We look among 11 crystals that contain chlorine for one with a band gap of 5.4 eV, within 0.1 eV. The band gap is calculated with HSE06@PBE in GPAW 26.7.0, one candidate after another. The geometries entering these calculations come from an earlier relaxation with PBE.

The known values of the mean atomic mass for all candidates are collected in the table below.

| candidate | structure | mean atomic mass (u) |
|---|---|---|
| Rb2ZrCl6 | Fm-3m | 53 |
| Na3LiH8Cl4O4 | C2/m | 14 |
| Li2HCl | P4/mbm | 13 |
| CsRbPtBr3Cl3 | R3m | 84 |
| Cs2Pb2Br3Cl3 | Amm2 | 103 |
| BaClF | P4/nmm | 64 |
| NaH2ClO | Cmcm | 15 |
| SnClF | P4/nmm | 58 |
| Cs3La3Si2Cl4 | Cc | 84 |
| Cs7RbPb2Cl12 | R32 | 84 |
| KTlCl2 | P4/mmm | 79 |

Earlier results for crystals that contain chlorine show that those with a higher mean atomic mass mostly have a smaller band gap. We use this to guide the choice among the candidates. The search opens with CsRbPtBr3Cl3, which gives 2.8 eV. We are below the target, so a crystal with a lower mean atomic mass comes next. For Rb2ZrCl6, with 53 u, the value is 5.3 eV. The result agrees with the target within the tolerance, so the search ends with this crystal.